We sought, among 12 crystals that contain magnesium, a crystal with a band gap of 3.16 eV, within 0.10 eV. The band gap was calculated for one candidate at a time with rSCAN in VASP. The crystal structures had previously been relaxed with PBE. The following table gives the known mean atomic mass for every candidate.

```json
[
  {"candidate": "Mg2Cu3O5", "structure": "R3m", "mean atomic mass (u)": 32},
  {"candidate": "MgO", "structure": "P6_3/mmc", "mean atomic mass (u)": 20},
  {"candidate": "Mg3In2SiO8", "structure": "Cm", "mean atomic mass (u)": 33},
  {"candidate": "Mg8ZnCdO10", "structure": "R-3m", "mean atomic mass (u)": 27},
  {"candidate": "Mg2ZrTiO6", "structure": "Amm2", "mean atomic mass (u)": 28},
  {"candidate": "MgBeTe4", "structure": "P2_1/c", "mean atomic mass (u)": 91},
  {"candidate": "MgZn5O6", "structure": "Cm", "mean atomic mass (u)": 37},
  {"candidate": "MgPbSe2", "structure": "P3m1", "mean atomic mass (u)": 97},
  {"candidate": "MgHg2Te2Se", "structure": "I-4m2", "mean atomic mass (u)": 127},
  {"candidate": "Li2MgSi2O6", "structure": "R-3", "mean atomic mass (u)": 17},
  {"candidate": "MgTiO3", "structure": "C2/m", "mean atomic mass (u)": 24},
  {"candidate": "Mg2GeSnO6", "structure": "R3", "mean atomic mass (u)": 34}
]
```

Earlier results for crystals that contain magnesium show that those with a higher mean atomic mass mostly have a smaller band gap, and this trend was used to guide the choice of candidates. The calculation for Mg8ZnCdO10, the first candidate, gives 2.71 eV. The value lies below the target. The next candidate, MgO, has a lower mean atomic mass of 20 u and yields 3.90 eV. The last two results, connected by a straight line, point to a mean atomic mass of around 24 u. Of those remaining, MgTiO3 lies nearest at 24 u and yields 3.13 eV. This crystal is therefore the one sought, and the search ends here.